To find which of 8 films with (110) faces that contain nitrogen reaches a band gap of 1.16 eV within 0.07 eV, the candidates are calculated one after another with CP2K at the LDA level.

The mean nearest-neighbour distance of each candidate is known from earlier calculations and is listed in the following table.

| candidate | crystal structure | film | mean nearest-neighbour distance (Å) |
|---|---|---|---|
| InN(110) | zinc blende | 3.6 Å | 2.04 |
| ZrN(110) | rock salt | 11.4 Å | 2.19 |
| ZrAlMoN3(110) | I4mm | 4.3 Å | 2.02 |
| TiN(110) | rock salt | 5.9 Å | 1.99 |
| V2CN(110) | P4/mmm | 4.1 Å | 1.95 |
| AlN(110) | zinc blende | 7.8 Å | 1.82 |
| GaN(110) | zinc blende | 6.4 Å | 1.88 |
| Ga3AsN2(110) | Cmc2_1 | 10.3 Å | 2.00 |

Among films with (110) faces that contain nitrogen, earlier results indicate that a larger mean nearest-neighbour distance mostly goes together with a smaller band gap, which served as a guide in selecting the next candidate. ZrN(110) is taken as the first candidate and yields 0.00 eV. Too low a result leads next to InN(110), whose mean nearest-neighbour distance of 2.04 Å is smaller, and the calculation gives 1.17 eV. As this result meets the target within the tolerance, this crystal is the one being looked for, and the search was complete after two runs.